We searched for the biaxial strain in the (001) plane at which Zr2HfTiO8 (Cmmm) had a maximum zone-centre phonon frequency without LO shift of 799 cm⁻¹, allowing a deviation of 3 cm⁻¹. All runs used PBE in VASP. We restricted ourselves to -3, -2, -1 and 0 %, because no calculations could be carried out at any other setting.

We began with a run at -1 %, which gave 782 cm⁻¹. That was too low. To learn which way the value changed, we ran a second calculation at 0 %, which gave 765 cm⁻¹.

A straight line through the last two runs reached the target at about -2.0 %. The nearest setting available was -2 %, which gave 801 cm⁻¹. This was within the tolerance, so the search stopped here.

The runs described so far are gathered in the following table, in the order in which they were done.

| strain (%) | max. phonon at Γ, no LO shift (cm⁻¹) |
|---|---|
| -1 | 782 |
| 0 | 765 |
| -2 | 801 |